# Screening of crystals of space group Cmmm that contain oxygen for a set density

Which of 11 crystals of space group Cmmm that contain oxygen has a density of 9.45 g/cm³, within 0.10 g/cm³? The density is calculated with PBE in CP2K 2026.2, one candidate at a time.

Known values of mean atomic mass for all candidates are as follows.

```
candidate   mean atomic mass (u)
Nb3O8                         37
Ba2SrSn3O9                    57
HfSnO4                        60
TiGe3O8                       33
Ba2SrZr3O9                    52
ZrGe2SnO8                     40
SnSiO4                        35
ScNbN2O                       36
SrLiNb2O6                     38
NbIrW2O8                      65
La3NbO7                       57
```

Guiding the choice here is a trend from earlier results for crystals of space group Cmmm that contain oxygen, in which a higher mean atomic mass mostly comes with a higher density.

ZrGe2SnO8 is the first candidate. Its density is 5.81 g/cm³.

HfSnO4 follows, as its mean atomic mass of 60 u is higher and the last result was too low. The result is 7.86 g/cm³.

Too low. Next comes NbIrW2O8, whose mean atomic mass is higher at 65 u, and it gives 9.47 g/cm³.

That value lies within the tolerance, and the search among crystals ends here after three runs.